At which thickness of a film with (11-20) faces does the band gap of Zn2CdHgS4 (P3m1) reach 3.0 eV, within 0.1 eV? Calculations with HSE06@PBE in GPAW 26.7.0 answer this. Before these calculations, the structures had been relaxed with PBEsol. Calculations can be done for 3.9, 5.9, 7.9 and 9.8 Å and for no other setting.

The first run, at 7.9 Å, gives 2.8 eV. Too low so far. To find the direction, we try 9.8 Å. The result is 2.6 eV.

The result moved away from the target. Reversing the direction, we run at 3.9 Å and get 3.5 eV. The results at 3.9 Å and 7.9 Å bracket the target. So we try 5.9 Å, which lies between them. The result is 3.0 eV. This is close enough to the target of 3.0 eV. The search is complete.

The table below lists all runs in the order they were made.

\begin{tabular}{lr}
\hline
thickness (Å) & band gap (eV) \\
\hline
7.9 & 2.8 \\
9.8 & 2.6 \\
3.9 & 3.5 \\
5.9 & 3.0 \\
\hline
\end{tabular}